The question was which of 11 crystals that contain indium had a band gap of 3.263 eV, within 0.070 eV. The band gap was calculated for one candidate at a time with HSE06 in the unnamed code. Before these calculations, all structures had been relaxed with r2SCAN.

Each candidate's mean atomic mass had been known before the search and is given here.

```
candidate          mean atomic mass (u)
InAu2Pd (P4/mmm)                 153.79
GaInO3 (P6_3/mmc)                 46.51
InCuSeS (Cc)                      72.35
GaIn3P4 (Cm)                      67.26
In2Ni3Au (P6/mmm)                100.45
In2AsN (R3m)                      79.64
InCuO2 (R-3m)                     52.59
In2Ni3Ag (P6/mmm)                 85.60
Ga2In5N7 (R3m)                    57.97
In7As6P (R3m)                     91.73
GaIn5N6 (P31m)                    60.66
```

The search was guided by a trend seen earlier for crystals that contain indium: where the mean atomic mass was higher, the band gap was mostly smaller.

First, In2AsN was taken, giving a band gap of 0.000 eV. The result was too low, so a crystal with a lower mean atomic mass was taken next: GaInO3, whose mean atomic mass is 46.51 u. It gave 3.283 eV. The crystal therefore met the requirement, and the search stopped here.